Using PBE in Quantum ESPRESSO 7.5, we look for the share of Si replaced by C at which Si3GeSn2N8 (Pm) reaches a lattice parameter b of 3.0307 Å, allowing a deviation of 0.0100 Å. The calculations can only be run at the following settings: 0, 33.3, 66.7 and 100 %.

The search begins at 33.3 %, where the value is 3.0727 Å. The result is too high, but from one point we cannot yet see the direction. A second run at 66.7 % gives 3.0241 Å. This is within the tolerance of the target, so the search ends here. An interpolation between the runs suggests that the value would be exactly 3.0307 Å at about 62.2 %.